Search over pressure for a chosen volume per atom of TaPtS4 (P2/m)

At which pressure does the volume per atom of TaPtS4 (P2/m) come to 19.233 Å³, within 0.040 Å³? This was answered with r2SCAN+D3(BJ) calculations in VASP 6.6.1. Runs were possible only at 0, 0.5, 1 and 1.5 GPa.

A first calculation at 1 GPa returned 19.351 Å³.

The value so far was too high. Since pressure lowers the volume per atom, the next run used 1.5 GPa, which gave 19.138 Å³. No available setting satisfied the tolerance. The two neighbouring runs, 1 GPa and 1.5 GPa, enclosed 19.233 Å³ between them. The nearer result belonged to 1.5 GPa (19.138 Å³), and linear interpolation indicated about 1.28 GPa.